We calculate the minimum direct gap of 10 crystals that contain indium one after the other with r2SCAN in VASP 6.6.1, until a value lies within 0.070 eV of 0.757 eV. Already available is the mean atomic mass of every candidate, as shown below.

| candidate | structure | mean atomic mass (u) |
|---|---|---|
| AlIn2P3 | P3m1 | 58 |
| InF3 | Fm-3m | 43 |
| Al3Ga4InSb8 | R3m | 91 |
| AlIn4Sb3P2 | Imm2 | 91 |
| AlIn2SbP2 | Imm2 | 73 |
| NbInO4 | I-4m2 | 45 |
| In2Cd3SnO8 | Cm | 58 |
| Sc2Al2InN5 | Immm | 33 |
| Ti2InAgO6 | I-42m | 41 |
| Sc3AlIn3N7 | Cm | 43 |

Earlier results for crystals that contain indium show that those with a higher mean atomic mass mostly have a smaller minimum direct gap. This guides the choice of candidates. The first candidate is AlIn4Sb3P2, with a minimum direct gap of 0.347 eV. To bring the value up, AlIn2SbP2 is chosen for its lower mean atomic mass of 73 u. It yields 0.690 eV. This crystal fits the requirement within the tolerance, which completes the search after two runs.